The aim of this search is to identify, among 12 crystals of space group I-4m2, one whose maximum zone-centre phonon frequency without LO shift equals 307.32 cm⁻¹ to within 30.00 cm⁻¹. Each candidate was calculated individually with UPET 0.3.1 at the PET-OMat-S level. The candidates and their known mean atomic mass are as follows.

| candidate | mean atomic mass (u) |
|---|---|
| TaMnC | 83 |
| Ge3SnPb2 | 125 |
| VSi2BiO8 | 37 |
| Al3BiSb2 | 89 |
| Al3SbP2 | 44 |
| Mg2NbBiN4 | 51 |
| SnSeSN2 | 52 |
| Zn2HgTe2Se | 111 |
| Mg2VBiN4 | 46 |
| Al5In2N7 | 33 |
| GaB2PN2 | 25 |
| FePdB2 | 46 |

The choice of the next candidate draws on earlier results for crystals of space group I-4m2, in which a higher mean atomic mass was mostly accompanied by a lower maximum zone-centre phonon frequency without LO shift. We began with Ge3SnPb2, obtaining a maximum zone-centre phonon frequency without LO shift of 198.61 cm⁻¹. The value lies below the target. The next candidate, Zn2HgTe2Se, has a lower mean atomic mass of 111 u and yields 180.43 cm⁻¹. The result for Zn2HgTe2Se moved away from the target, contrary to the rule of thumb, so the mean atomic mass is evidently not the only factor. Since the result is too low, a candidate with a lower mean atomic mass was selected, namely Al3BiSb2 (89 u), which gives 317.70 cm⁻¹. The search thus ends with this crystal, whose value agrees with the target of 307.32 cm⁻¹ within the tolerance.